Of 16 crystals that contain oxygen, one with a band gap of 4.40 eV, within 0.20 eV, is sought. Each candidate is calculated in turn with vdW-DF-C09 in SIESTA. All structures were first relaxed with HSE06.

Already available for all candidates is the mean atomic mass:

| candidate | mean atomic mass (u) |
|---|---|
| ZnGeO3 (Pnma) | 37.20 |
| Ca2ScRuO6 (C2/m) | 32.22 |
| Ca2ScTaO6 (Fm-3m) | 40.21 |
| ScTaSn2O6 (Fm-3m) | 55.93 |
| ZrSn3O8 (Immm) | 47.95 |
| SnO2 (rutile) | 50.24 |
| TiSiO4 (P6_3mc) | 23.32 |
| TiSi3O8 (P3m1) | 21.68 |
| SiO2 (P6_3/mmc) | 20.03 |
| Ba4P2O (Cmce) | 89.61 |
| ZrSnO4 (I4_1md) | 45.66 |
| CaWO4 (I4_1/a) | 47.99 |
| Ti3SiO8 (P3m1) | 24.97 |
| SiO2 (P3_221) | 20.03 |
| ZrO2 (rutile) | 41.07 |
| Ca2LuRuO6 (C2/m) | 45.22 |

The choice is guided by earlier results for crystals that contain oxygen, in which those with a higher mean atomic mass mostly have a smaller band gap.

For ZrSn3O8, the first candidate, the band gap is 1.60 eV.

Too low, so a crystal with a lower mean atomic mass is next: TiSi3O8, with mean atomic mass 21.68 u. It gives 4.32 eV.

The result matches the target 4.40 eV, so this is the crystal looked for. The search stops after two runs.